### Finding the shear strain between [110] and [001] at which BaSrTi2O6 (P4/mmm) reaches a target minimum direct gap

The minimum direct gap of BaSrTi2O6 (P4/mmm) is to be brought to 1.80 eV, within 0.01 eV, by choosing the shear strain between [110] and [001]. The calculations use VASP with PBE. Calculations can be done at 0, +2.25, +4.5 and +6.75 % and at no other setting.

The first run, at 0 %, gives 1.83 eV. A value that is too high at the outermost setting leaves a single direction open. The search therefore continues with +4.5 % and obtains 1.75 eV. A straight line through the last two runs reaches the target at about +1.7 %. The nearest setting available is +2.25 %, which gives 1.80 eV. This agrees with 1.80 eV to within the tolerance, and the search is complete.